# Searching crystals that contain aluminium for a crystal with a given shear modulus

Which of 12 crystals that contain aluminium has a shear modulus of 147 GPa, within 4 GPa? We calculate the shear modulus one candidate at a time with PBE in the unnamed plane-wave code. The table shows the formation energy of every candidate, taken from earlier calculations.

```
candidate,formation energy (eV/atom)
LaAl3Pd (I4mm),-0.714
TiNbAlC (P6_3mc),-0.691
GaAlN2 (Cm),-0.905
Al3GaIn2P6 (P3m1),-0.435
Sc3AlN4 (C2/m),-1.641
Y2AlIn5 (I4/mmm),-0.400
Sr4NbAlO8 (C2/m),-2.910
TaAlB4 (Pmmm),-0.305
Al6Sb3AsP2 (P31m),-0.306
Al2GaInSb4 (P-4m2),-0.149
Al2AsP (R-3m),-0.279
AlGa4Sb5 (I-4m2),-0.162
```

The search relies on earlier results for crystals that contain aluminium, in which a higher formation energy mostly comes with a lower shear modulus.

1. We start with GaAlN2, which gives 111 GPa.
2. The result is too low, so we move to a crystal with a lower formation energy: Sc3AlN4, with -1.641 eV/atom. It gives 146 GPa.

This crystal is the one the search looks for, so it ends here.